We want to know at what biaxial strain in the (001) plane the minimum direct gap of SnO2 (rutile) comes to 0.70 eV, give or take 0.01 eV. To find out, we run PBE in the unnamed plane-wave code. Calculations are limited to this set: -1.6, -0.8, 0, +0.8 and +1.6 %.

The first setting is -0.8 %, which gives 0.74 eV.

That is too high. One run does not tell us which way to go, so we make a second run at +0.8 %, which gives 0.62 eV.

Fitting a straight line to the last two points gives about -0.27 %. The closest setting we can use is 0 %, with a result of 0.68 eV.

The target of 0.70 eV lies between the results for the neighbouring settings -0.8 % and 0 %, but neither result is within the tolerance. The closer of the two is 0 %, with 0.68 eV. A straight line between the two results reaches 0.70 eV at about -0.27 %.